At what share of Al replaced by Ga does Al5Cu3 (Pmm2) reach a lattice parameter b of 5.5540 Å, within 0.0020 Å? I addressed this with a series of PET-MAD-S 1.6 calculations in UPET. Calculations can be carried out only at the following settings: 0, 5, 10 and 20 %.

The first run, at 20 %, gave 5.5845 Å. Starting from an extreme setting gave a value that was too high. With every remaining setting on one side, 10 % was tried next, and the result was 5.5613 Å. The last two runs, joined by a straight line, point to about 6.9 %. At 5 %, the closest available setting, I obtained 5.5500 Å. For the adjacent settings 5 % and 10 %, the results enclose 5.5540 Å but remain outside the tolerance. I found the closest agreement for 5 %, with 5.5500 Å. Linear interpolation between 5 % and 10 % suggests that the target corresponds to about 6.8 %.